Minimum direct gap among crystals of space group Cmcm

Among 12 crystals of space group Cmcm, which one has a minimum direct gap of 1.01 eV, within 0.20 eV? Calculations with PBEsol in GPAW check one candidate at a time. The table below gives the known mean atomic mass of each candidate.

| candidate | mean atomic mass (u) |
|---|---|
| CdAgPO4 | 45.0 |
| K2TeOF4 | 37.2 |
| MgCdHF3 | 32.5 |
| CuAgO | 62.5 |
| MgZnHF3 | 24.6 |
| NaNbO3 | 32.8 |
| CsSrCl3 | 65.4 |
| BaZnSO | 62.7 |
| Pb2O3 | 92.5 |
| NaH2ClO | 15.3 |
| AgAuS | 112.3 |
| MgHgHF3 | 47.1 |

Among crystals of space group Cmcm, earlier results link mean atomic mass and minimum direct gap. A higher mean atomic mass mostly means a smaller minimum direct gap. We pick candidates on that basis.

First candidate: MgHgHF3. Result: 3.20 eV.

The result is above the target. We pick a crystal with a higher mean atomic mass. This is Pb2O3, at 92.5 u. It gives 1.09 eV.

This crystal matches the target. The search ends.